Among 10 crystals of space group R3m that contain phosphorus, a crystal with a minimum direct gap of 0.7 eV, within 0.1 eV, was sought. Candidates were calculated one after another with AM05 in SIESTA 5.4.2. The volume per atom of each candidate was known from earlier calculations and is listed in the table below.

```
candidate	volume per atom (Å³)
Al2GaInP4	21.86
Ga2AsP	21.80
Al5AsP4	21.25
Li2Zn2AsP	16.31
AlGa4As2P3	21.66
GaInP2	23.24
In5AsP4	26.55
Ga5AsP4	21.09
Al2Ga3As2P3	21.61
Ga4InAs2P3	22.70
```

In earlier results for crystals of space group R3m that contain phosphorus, those with a larger volume per atom had mostly shown a smaller minimum direct gap. The candidates were selected on this basis.

Calculation began with Li2Zn2AsP, whose minimum direct gap came out at 1.2 eV.

Since the value was above the target, the search moved to a larger volume per atom with Ga5AsP4, at 21.09 Å³, which gave 1.3 eV.

Ga5AsP4 did not follow the expected trend. Its result lay further from the target, showing that more than the volume per atom mattered, and the search continued from there. A result that high called for a larger volume per atom. The next candidate, GaInP2, with a volume per atom of 23.24 Å³, gave 0.7 eV.

The target was met by GaInP2, at 0.7 eV, after three runs.